This section looks for a crystal among 11 crystals of two elements whose band gap is 1.27 eV, within 0.20 eV. Candidates are calculated one after another with GLLB-SC in GPAW. Before these calculations, the crystal structures had been relaxed with r2SCAN+rVV10.

Already available for all candidates is the mean atomic mass, given in this table.

```json
[
  {"candidate": "BeC2", "structure": "rutile", "mean atomic mass (u)": 11},
  {"candidate": "SnO", "structure": "Pmn2_1", "mean atomic mass (u)": 67},
  {"candidate": "GeO", "structure": "P4/nmm", "mean atomic mass (u)": 44},
  {"candidate": "SnS", "structure": "Pnma", "mean atomic mass (u)": 75},
  {"candidate": "WSe2", "structure": "P6_3/mmc", "mean atomic mass (u)": 114},
  {"candidate": "MgI2", "structure": "CdI2 type", "mean atomic mass (u)": 93},
  {"candidate": "SnSe", "structure": "Pnma", "mean atomic mass (u)": 99},
  {"candidate": "BN", "structure": "P6_3/mmc", "mean atomic mass (u)": 12},
  {"candidate": "HC", "structure": "P-3m1", "mean atomic mass (u)": 7},
  {"candidate": "WCl6", "structure": "Im-3m", "mean atomic mass (u)": 57},
  {"candidate": "BN", "structure": "Fmm2", "mean atomic mass (u)": 12}
]
```

Earlier results for crystals of two elements show that those with a higher mean atomic mass mostly have a smaller band gap. This guides the choice of candidates. The search begins with HC, which gives 5.91 eV. Since the value is above the target, a candidate with a higher mean atomic mass is chosen: SnSe, at 99 u. Its result is 1.25 eV. This is the crystal that was looked for, so the search ends here.